Target for Zr2Fe (I4/mcm): a density of states near the Fermi level of 1.070 states/eV per atom, within 0.005 states/eV per atom. I vary the thickness of a film with (101) faces and calculate each setting with r2SCAN in VASP. The settings available to me are 4.2, 6.3, 8.3 and 10.4 Å, and no others.

Run 1, at 4.2 Å, gives 1.162 states/eV per atom.

My first run was at one end of the range of settings, and its value came out too high. That leaves only settings on one side, so I ran 8.3 Å next. It gives 1.129 states/eV per atom.

The value moved toward the target without reaching it, so I continue to 10.4 Å and get 1.069 states/eV per atom.

That is inside the tolerance, and I need no further runs.